Finding the share of As replaced by Sb that gives Al3GaAs3P (Pm) a set lattice parameter c

At which share of As replaced by Sb does Al3GaAs3P (Pm) reach a lattice parameter c of 7.160 Å, within 0.020 Å? PBEsol calculations in VASP 6.6.1 answer this. Only the settings 0, 33.3, 66.7 and 100 % are available for runs.

Start at 0 %, which gives 6.866 Å. With the extreme setting the value is too low, which leaves settings on one side only. 33.3 % comes next and gives 7.022 Å.

A linear estimate puts the target at about 63 %, so 66.7 % is next and gives 7.156 Å. The result is close enough to 7.160 Å, so the search is complete after three runs.